At what pressure does the volume per atom of TiTaNb2Ru4 (Amm2) come to 15.123 Å³ (within 0.020 Å³)? To find out, we ran r2SCAN calculations in VASP 6.6.1. The available settings are 0, 2, 4 and 6 GPa, and no others can be run.

Our first run is at 2 GPa, with a result of 15.344 Å³. So far the result is too high. The physics helps here: pressure lowers the volume per atom. Following that, we go to 6 GPa, which gives 15.114 Å³. This falls inside the tolerance, so the search is finished.